Calculations with SevenNet-l3i5+D3(BJ) in SevenNet, done one candidate at a time, were used to find which of 16 films with (110) faces has a surface energy of 0.485 J/m², within 0.050 J/m². For reference, here is the mean nearest-neighbour distance of every candidate, taken from earlier calculations:

| candidate | crystal structure | film | mean nearest-neighbour distance (Å) |
|---|---|---|---|
| InAs(110) | zinc blende | 6.5 Å | 2.6534 |
| Ta2O5(110) | Cmmm | 7.4 Å | 1.8875 |
| CdTe(110) | zinc blende | 7.0 Å | 2.8036 |
| AlAgS2(110) | I-42d | 9.9 Å | 2.2948 |
| RbBr(110) | rock salt | 12.4 Å | 3.4388 |
| Na3Bi(110) | Fm-3m | 8.1 Å | 3.1487 |
| NaF(110) | rock salt | 16.4 Å | 2.2847 |
| CuInS2(110) | I-42d | 7.9 Å | 2.2971 |
| NbBiTe4(110) | Imma | 8.5 Å | 2.7758 |
| ZrPtSn(110) | half-Heusler | 11.3 Å | 2.7129 |
| TaRhO4(110) | I4_1md | 9.5 Å | 1.9400 |
| TiO2(110) | Pbcn | 3.5 Å | 1.8046 |
| Ca2Ti2MnO8(110) | C2/m | 10.4 Å | 1.9368 |
| MgTe(110) | zinc blende | 11.5 Å | 2.7381 |
| In2Si2O7(110) | C2/m | 10.5 Å | 1.7308 |
| AlSb(110) | zinc blende | 13.1 Å | 2.6498 |

Previous results for films with (110) faces say that a larger mean nearest-neighbour distance mostly means a lower surface energy, at least within this group. The search relies on that.

The first run, for AlAgS2(110), gives 0.704 J/m². Too high, so next a crystal with a larger mean nearest-neighbour distance: AlSb(110) (2.6498 Å), which gives 0.681 J/m². Above target, so the next candidate has a larger mean nearest-neighbour distance: CdTe(110) at 2.8036 Å. It gives 0.367 J/m². A straight line through the last two results puts the target at a mean nearest-neighbour distance of about 2.7458 Å. The closest remaining candidate is MgTe(110) (2.7381 Å), which gives 0.451 J/m². That is close enough to 0.485 J/m² to be within the tolerance, so this crystal is the one sought.